Adjusting the share of S replaced by Te to reach a set formation energy in Cd6SeS5 (Cm)

The share of S replaced by Te at which the formation energy of Cd6SeS5 (Cm) attains -0.4797 eV/atom, within 0.0100 eV/atom, was located by means of PBEsol calculations in GPAW. Runs are available at 0, 40, 60, 80 and 100 % and at no other settings.

At 80 %, the initial run gave a value of -0.4355 eV/atom. The result lies above the target. To establish the trend, a second point was calculated at 40 %, giving -0.5172 eV/atom.

The last two results, joined by a straight line, point to about 58 %. A calculation at the nearest available setting, 60 %, gave -0.4738 eV/atom. With this value inside the tolerance, the search was concluded.